This run series determines the strain along [111] under uniaxial stress at which the density of TiCo3 (Cu3Au type) reaches 8.101 g/cm³, within 0.008 g/cm³. Each run is a PET-OMat-S calculation in UPET. Runs are possible only at the following settings: -1.5, -0.75, 0, +0.75 and +1.5 %.

The search starts at 0 %. The result is 8.174 g/cm³. The current value is too high. It is known that stretching a crystal usually lowers its density. The search therefore moves to +0.75 %, which gives 8.135 g/cm³.

Fitting a straight line to the last two runs gives an estimate of +1.40 %. The run is made at +1.5 %, the nearest available setting. The result is 8.097 g/cm³. The target of 8.101 g/cm³ is reached within the tolerance. The search stops after three runs.